Calculations with AM05 in SIESTA 5.4.2 are made, candidate by candidate, to find which of 9 crystals of space group P1 reaches a band gap of 0.5 eV within 0.1 eV. Values of mean nearest-neighbour distance from earlier calculations are available for all candidates. They are given below.

| candidate | mean nearest-neighbour distance (Å) |
|---|---|
| Sr4Hf4Pb4BiAs | 2.92 |
| SiGe | 2.40 |
| Ag4SiGeS6 | 2.28 |
| MgTiS3 | 2.37 |
| SiO2 | 1.63 |
| Al5GaSb2As4 | 2.50 |
| Li4SiGeS6 | 2.24 |
| In4As2PN | 2.40 |
| K8TiPbO8 | 2.27 |

The choice is guided by earlier results for crystals of space group P1, in which a larger mean nearest-neighbour distance mostly came with a smaller band gap. A value of 0.0 eV is calculated for the first candidate, In4As2PN. With the result too low, Ag4SiGeS6 is calculated next, as its mean nearest-neighbour distance of 2.28 Å is smaller. The value obtained is 0.7 eV. A larger mean nearest-neighbour distance is sought because the last value is too high. The candidate MgTiS3 (2.37 Å) is taken and gives 0.2 eV. For the target of 0.5 eV, the mean nearest-neighbour distance of the wanted crystal is placed between 2.28 Å and 2.37 Å by the results so far and the search rule. No remaining candidate was found in this range. Of the three runs made, the closest result was given by Ag4SiGeS6, at 0.7 eV.